To determine the biaxial strain in the (100) plane at which Hf2VWO8 (Cmmm) attains a density of 8.077 g/cm³, within 0.010 g/cm³, a series of CHGNet 0.3.0 calculations was carried out in the chgnet package. Only the settings -1, 0, +1 and +2 % can be examined, as the runs are restricted to these values.

Starting at 0 %, the calculation gives 8.182 g/cm³.
Because stretching a crystal usually lowers its density, a result that is too high points to the side of the range where +1 % lies, and the run at that setting gave 8.075 g/cm³.
This is close enough to the target of 8.077 g/cm³, and the search ended after two runs.
An interpolation between the calculated points places an exact value of 8.077 g/cm³ near +0.98 %.